# Search among crystals that contain bromine for a given band gap

A search is made among 12 crystals that contain bromine for a band gap of 4.73 eV, within 0.20 eV. One candidate at a time is calculated, with PBE in Quantum ESPRESSO 7.5. Earlier calculations give the following values of formation energy for the candidates.

```
candidate           formation energy (eV/atom)
K5Br4Cl (I4/mmm)                        −1.869
RbCaIBr2 (Pmma)                         −1.915
Cs3TlPb4Br12 (Pm)                       −1.317
MgZn2Br6 (P-3m1)                        −0.918
CsSrBrCl2 (P4/mmm)                      −2.268
KLaBr4 (R-3m)                           −2.018
K6BrCl5 (P2/m)                          −1.974
Rb2SnBr6 (Fm-3m)                        −1.313
Hf4As2BrClO4 (P1)                       −2.185
Cd4PTe2Br (Pmm2)                        −0.406
Hg4PTe2Br (Pmm2)                        −0.145
NaAg4Br5 (C2/m)                         −0.639
```

Among crystals that contain bromine, a higher formation energy has mostly gone with a smaller band gap in earlier results. The choice is guided by this.

The search starts with K5Br4Cl, for which a band gap of 4.40 eV is obtained. Below target, so the next candidate has a lower formation energy: KLaBr4 at −2.018 eV/atom, giving 3.40 eV. Against the rule of thumb, KLaBr4 moved the result away from the target. Clearly the formation energy is not the only factor, and the search goes on. Since the last value falls short of the target, a candidate with a lower formation energy is chosen. CsSrBrCl2 (−2.268 eV/atom) gives 4.64 eV. This crystal meets the target. The search was completed in three runs.